Picking one of the crystals of space group P-3m1 by its effective hole mass

Out of 12 crystals of space group P-3m1, we wanted the one whose effective hole mass is 0.16 mₑ, give or take 0.04 mₑ. Each candidate was calculated in turn with r2SCAN, using GPAW 26.7.0. Earlier calculations give the minimum direct gap for every candidate, listed here:

\begin{tabular}{lr}
\hline
candidate & minimum direct gap (eV) \\
\hline
CaZn2P2 & 1.449 \\
MgAl2C2 & 3.436 \\
CaBe2P2 & 1.762 \\
CaAl2C2 & 2.255 \\
BeAl2C2 & 3.431 \\
CsKI2 & 4.399 \\
Sc3C2I & 0.961 \\
Hf2SnO6 & 3.706 \\
Nb2Pb4O9 & 2.916 \\
Na2PdC2 & 1.071 \\
CaZn2As2 & 0.878 \\
Cs2PtC2 & 1.446 \\
\hline
\end{tabular}

Among crystals of space group P-3m1, a larger minimum direct gap has mostly gone with a larger effective hole mass in earlier results. I used that to guide the choice. For the first run I took Hf2SnO6, and the result is 0.96 mₑ. That is too high, so the next candidate should have a smaller minimum direct gap: Cs2PtC2, with a minimum direct gap of 1.446 eV. It gives 0.39 mₑ. The result is above the target. I therefore moved to a crystal with a smaller minimum direct gap, namely CaZn2As2 (0.878 eV), which gives 0.18 mₑ. This is close enough to the target of 0.16 mₑ, so the search ends here, after three runs.